### Finding a crystal with a target Debye temperature among crystals of space group Pm that contain nitrogen

Suppose we need a Debye temperature of 562.2 K, within 8.0 K, and have 8 crystals of space group Pm that contain nitrogen to choose from. Using PET-OMAD-S in UPET 0.3.1, we calculate the Debye temperature of one candidate after another. The table below lists the volume per atom of every candidate, taken from earlier calculations.

```
candidate    volume per atom (Å³)
ZnIn2SnN4                    14.5
Zr5Hf3C2N6                   11.9
ZnGa2SnN4                    12.4
HfSiGeN4                     12.9
NbZn2BiN4                    13.1
ZnAl2SnN4                    11.9
Hf2Si3GeN8                   12.5
Al3GaInB3N8                   9.2
```

Earlier results for crystals of space group Pm that contain nitrogen show that those with a larger volume per atom mostly have a lower Debye temperature. We use this to guide the choice.

Starting with HfSiGeN4, we get a Debye temperature of 430.7 K.

The result is below the target, so we move to a smaller volume per atom. The crystal Zr5Hf3C2N6, at 11.9 Å³, gives 563.9 K.

So this is the crystal we wanted, found after two runs.